Here the task is to pick, out of 12 crystals of space group I4mm, one whose mean nearest-neighbour distance is 1.83 Å, within 0.03 Å. Each candidate is run separately with PBEsol in Quantum ESPRESSO.

The mean atomic mass is already known for every candidate, as listed below.

| candidate | mean atomic mass (u) |
|---|---|
| BaSrIrO4 | 68.7 |
| AlCuAg | 66.1 |
| Ca4SbAsO | 53.3 |
| VMoO5 | 32.4 |
| RbLaTiO4 | 48.0 |
| TaNbS5 | 62.0 |
| W3MoO12 | 52.5 |
| YAlInN3 | 45.5 |
| InCuAg | 95.4 |
| Ca3HfTiO7 | 38.2 |
| HfGeN2O | 59.0 |
| GaCuAg | 80.4 |

Among crystals of space group I4mm, a higher mean atomic mass mostly goes with a larger mean nearest-neighbour distance, at least in earlier results. That is a useful guide here.

Starting with InCuAg, the result is 2.72 Å.

Too high. Moving to a lower mean atomic mass, the next candidate is YAlInN3 at 45.5 u, giving 2.09 Å.

Since the result is above the target, I picked VMoO5, with a lower mean atomic mass of 32.4 u, and got 1.80 Å.

Close enough: this is the crystal that was wanted.